To find out at which shear strain between [110] and [001] the Fermi velocity of FeO (rock salt) equals 2.955 ×10⁵ m/s within 0.007 ×10⁵ m/s, a series of LDA runs was made in SIESTA 5.4.2. Runs exist for 0, +1.5, +3 and +4.5 % and for no other settings.

Starting at 0 %, we get 3.093 ×10⁵ m/s. An extreme setting was tried first. The value there is too high. Only one direction is left open. Setting +3 % is run next. It yields 3.010 ×10⁵ m/s. Drawing a straight line through the last two results puts the target near +5.0 %. The nearest setting we can use is +4.5 %, with a result of 2.956 ×10⁵ m/s. That counts as a match for the target, and the search ends here after three runs.